# The volume per atom of CoAgO2 (R-3m) as a function of the strain along [0001] under uniaxial stress

Our aim is a volume per atom of 10.83 Å³ for CoAgO2 (R-3m), within 0.01 Å³, by choosing the strain along [0001] under uniaxial stress. We find the right setting through r2SCAN calculations done with the unnamed code. Keep in mind that runs are possible at -0.75, 0, +0.75 and +1.5 % and at no other settings.

We begin at +1.5 %, which gives 10.95 Å³. The result is too high. Physics helps with the next choice here: stretching a crystal usually gives it more volume. Following this, we move to +0.75 %, which gives 10.91 Å³.

If we draw a straight line through the last two results, it meets the target near −0.75 %. We therefore run at −0.75 %, the closest available setting, and obtain 10.83 Å³. This is within the tolerance, so the search ends here.